# Minimum direct gap of Mo2SeS3 (single layer) versus strain along a shortest lattice vector under uniaxial stress: search for a target value

For Mo2SeS3 (single layer), the strain along a shortest lattice vector under uniaxial stress giving a minimum direct gap of 1.760 eV (within 0.004 eV) is determined by PBEsol calculations in VASP 6.6.1. The available settings are limited to -1.6, -0.8, 0, +0.8 and +1.6 %.

Starting at 0 %, the result is 1.735 eV. Too low, and the direction is not yet known. A probe at -1.6 % gives 1.768 eV.

Since the target falls between the runs at -1.6 % and 0 %, the next run is at -0.8 %, giving 1.758 eV. The result meets the target of 1.760 eV within tolerance, so the search stops here, after three runs.